The volume per atom of WMoO6 (Fm-3m) should come to 14.381 Å³, within 0.040 Å³. I search over the biaxial strain in the (001) plane, with PET-OMat-S in UPET 0.3.1. Only 0, +1, +2 and +3 % can be computed, so I stay with those.

I start at +2 %. It gives 14.645 Å³. So far the result is too high. I know that stretching a crystal usually gives it more volume. That points to +1 %, and there I got 14.383 Å³. That meets the target of 14.381 Å³, and I end the search.